We look for the pressure at which AlInCu2O4 (P2/m) has a lattice parameter b of 2.9906 Å. A difference of 0.0020 Å is allowed. The runs use LDA in CP2K 2026.2. The choice is limited to 0, 1.5, 3 and 4.5 GPa. A run at a setting in between is not possible.

The first run, at 0 GPa, gives 3.0331 Å.

So far the result is too high. Because pressure usually shortens the lattice parameters, the next setting is 3 GPa. It gives 3.0049 Å.

The linear estimate from the last two runs is about 4.5 GPa. The closest setting we can use is 4.5 GPa. There the result is 2.9914 Å.

The value matches 2.9906 Å within the tolerance, and no further run is needed.